### A search of crystals that contain oxygen for a prescribed mean nearest-neighbour distance

One of 10 crystals that contain oxygen is to be identified whose mean nearest-neighbour distance comes to 1.4148 Å, within 0.0400 Å. The candidates are calculated in turn with r2SCAN+D4 in VASP 6.6.1. The mean atomic mass of each candidate is already known and is listed in the following table.

| candidate | structure | mean atomic mass (u) |
|---|---|---|
| MgH2O2 | P-3m1 | 12 |
| Li2H2SO5 | P2_1 | 13 |
| Cu2O | antifluorite | 48 |
| H4C4NO | C2/c | 8 |
| MgO | rock salt | 20 |
| CsKBi2O6 | Fm-3m | 69 |
| NaHO | P2_1/m | 13 |
| InAgO2 | R-3m | 64 |
| Cu2O | Pn-3m | 48 |
| ZnCdO2 | P4/mmm | 52 |

Among crystals that contain oxygen, a higher mean atomic mass has mostly gone with a larger mean nearest-neighbour distance in earlier results, and the choice is made accordingly.

1. The search begins with Cu2O (antifluorite). Its mean nearest-neighbour distance is 2.1998 Å.
2. Since the value is too high, the search moves to a lower mean atomic mass and takes H4C4NO (8 u), which yields 1.1187 Å.
3. The last two results, connected by a straight line, point to a mean atomic mass of about 19 u. The next candidate is therefore MgO, whose mean atomic mass of 20 u is closest. Its result is 2.0924 Å.
4. Joining the two most recent results by a straight line indicates a mean atomic mass of about 12 u. Among those left, MgH2O2 (12 u) lies nearest and gives 1.1867 Å.
5. Too low a result calls for a higher mean atomic mass. The candidate Li2H2SO5, at 13 u, gives 1.4097 Å.

With this result the search among the crystals is complete, after five runs.